This search looks for the biaxial strain in the (0001) plane that gives GaInTeSe (R3m) an in-plane stress of 1.08 GPa, within 0.20 GPa. All runs use PET-OMat-S+D3(BJ) in UPET. The choice is limited to -2.4, -1.2, +1.2 and +2.4 %. Runs at other settings are not possible.

At +2.4 %, the first calculation gives 1.81 GPa. The value so far is too high. It is known that more stretching needs more tensile stress. So the next setting is -1.2 %. It gives -1.00 GPa. By a straight line through the last two results, the target lies near +1.5 %. +1.2 % is the closest setting available. It yields 0.96 GPa. This is within the tolerance. The search ends here.

The runs described so far are collected in the table below, first to last.

| strain (%) | in-plane stress (GPa) |
|---|---|
| 2.4 | 1.81 |
| -1.2 | -1.00 |
| 1.2 | 0.96 |